A target maximum zone-centre phonon frequency without LO shift among crystals that contain zirconium

Problem: which of 13 crystals that contain zirconium has a maximum zone-centre phonon frequency without LO shift of 495.51 cm⁻¹, within 20.00 cm⁻¹? The maximum zone-centre phonon frequency without LO shift is calculated with r2SCAN in the unnamed code, one candidate at a time.

The table gives the volume per atom of the candidates, taken from earlier calculations.

```
candidate   structure  volume per atom (Å³)
ZrTiPb2O6          Cm                13.814
ZrTi2Pb3O9       Pmm2                13.614
ZrTiN2         P4/mmm                10.920
Zr2N        CdI2 type                16.418
ZrIn3N4         Pm-3m                12.840
ZrPtP2         P4/nmm                16.155
Zr3PbO4F6       Fm-3m                11.711
ZrWN             P3m1                13.946
MgZrTiO5       Cmc2_1                12.403
ZrCo        CsCl type                16.530
KLaZr2O6       P4/mmm                14.107
ZrSiO4       I4_1/amd                10.948
ZrHf2TiO8        Immm                12.085
```

In earlier results for crystals that contain zirconium, the volume per atom and the maximum zone-centre phonon frequency without LO shift mostly move in opposite directions: a larger volume per atom, a lower maximum zone-centre phonon frequency without LO shift. This trend guides the search among the candidates.

The search begins with MgZrTiO5, which gives 755.17 cm⁻¹.

Since the value exceeds the target, we move to a larger volume per atom and take KLaZr2O6, whose volume per atom is 14.107 Å³. The result is 760.08 cm⁻¹.

Contrary to the rule of thumb, KLaZr2O6 lies further from the target. Hence the volume per atom does not decide alone, and the search goes on. Since the value exceeds the target, we move to a larger volume per atom and take Zr2N, whose volume per atom is 16.418 Å³. The result is 488.80 cm⁻¹.

This crystal meets the target 495.51 cm⁻¹ within the tolerance, so it is the one sought. The search ends after three runs.